Task: among 13 crystals that contain nitrogen, find one whose shear modulus is 165.6 GPa, within 6.0 GPa. The shear modulus comes from PET-MAD-S 1.6 calculations in UPET, done one at a time. The volume per atom of each candidate is known from earlier calculations:

\begin{tabular}{lrr}
\hline
candidate & structure & volume per atom (Å³) \\
\hline
ZrWN & P4/nmm & 14.161 \\
HfW2MoN4 & P-3m1 & 10.431 \\
ZrMoN2 & C2/m & 11.351 \\
TiVWN3 & Amm2 & 9.438 \\
HfTi2CN2 & C2/c & 10.559 \\
Y3CuN & Pm-3m & 21.247 \\
Zr2W3MoN6 & Cm & 10.800 \\
Nb5CN4 & R-3m & 10.986 \\
TiTaN2 & P-6m2 & 10.034 \\
YAlIn2N4 & I-42m & 14.696 \\
Hf2SN2 & P6\_3/mmc & 14.189 \\
Hf3C2N & C2/m & 12.223 \\
Al5InN6 & P4/mmm & 9.158 \\
\hline
\end{tabular}

Previous results for crystals that contain nitrogen suggest a link: a larger volume per atom mostly comes with a lower shear modulus. The choice of candidates follows this. The first candidate is TiVWN3. Its shear modulus comes out as 234.4 GPa. That is too high, so the next candidate has a larger volume per atom: Hf3C2N, with 12.223 Å³. It gives 169.8 GPa. This crystal meets the target, which ends the search after two runs.